Matching a target density of states near the Fermi level within crystals that contain titanium

Goal: among 9 crystals that contain titanium, find one whose density of states near the Fermi level is 0.720 states/eV per atom, allowing 0.010 states/eV per atom either way. We run MS1 in VASP for one candidate at a time. These calculations start from structures that had already been relaxed with r2SCAN. Known mean atomic mass of the candidates:

\begin{tabular}{lrr}
\hline
candidate & structure & mean atomic mass (u) \\
\hline
HfTiIr6 & Fm-3m & 172.46 \\
TiCu & P4/nmm & 55.71 \\
Ti3TaSi2Ge2 & Pmmm & 65.75 \\
Ti3WSi2Ge2 & Pmmm & 66.11 \\
Ti2VSiC4 & P3m1 & 27.85 \\
TiNiSiGe & Pmn2\_1 & 51.82 \\
TiCoGe & P-62m & 59.81 \\
Ti2WSiC4 & P3m1 & 44.46 \\
Ti2TaSiC4 & P3m1 & 44.10 \\
\hline
\end{tabular}

For crystals that contain titanium, earlier results suggest that the mean atomic mass and the density of states near the Fermi level tend to rise together: a higher mean atomic mass mostly means a higher density of states near the Fermi level. That guides which candidate to try.

The first candidate, Ti2TaSiC4, gives 0.326 states/eV per atom. To bring the value up, we choose a crystal with a higher mean atomic mass, namely HfTiIr6 (172.46 u). The result is 0.719 states/eV per atom. So this crystal matches within the tolerance, and the search stops here.